The question is which biaxial strain in the (100) plane gives ZrHf3Se3S5 (Cm) an in-plane stress of −1.741 GPa, within 0.200 GPa. Runs at several settings with r2SCAN+D3(BJ) in the unnamed code answer it. For reference, the available settings are -1, -0.5, +0.5 and +1 %, and no others.

We begin at −0.5 %, which gives −0.839 GPa. It is known that more stretching needs more tensile stress. With the current value too high, the next setting to try is −1 %, which yields −1.697 GPa. That is close enough to the target of −1.741 GPa, and the search stops here.